The question here is which pressure brings the volume per atom of CaS (rock salt) to 23.30 Å³, with a tolerance of 0.05 Å³. The runs were done with PBE in the unnamed plane-wave code. The set of possible settings is limited to -2, -1, 0, 0.3, 0.7, 1.5, 5, 7.5 and 10 GPa.

We start at 10 GPa and obtain 20.38 Å³. Our value is too low. It is known that pressure lowers the volume per atom. Following that, we try 7.5 GPa and obtain 20.95 Å³. From the last two runs, a linear estimate places the target at about −2.81 GPa. At −2 GPa, the nearest available setting, we obtain 24.20 Å³. A straight line through the two latest results hits the target at about 0.63 GPa. The closest setting is 0.7 GPa, with a result of 23.02 Å³. A linear estimate from the last two runs puts the target near 0.06 GPa. We run at 0 GPa, the closest setting available, and get 23.30 Å³. This result is close enough to 23.30 Å³, so we stop here.

Here is the full list of runs, kept in the order in which they were made.

```
pressure (GPa)  volume per atom (Å³)
10                             20.38
7.5                            20.95
−2                             24.20
0.7                            23.02
0                              23.30
```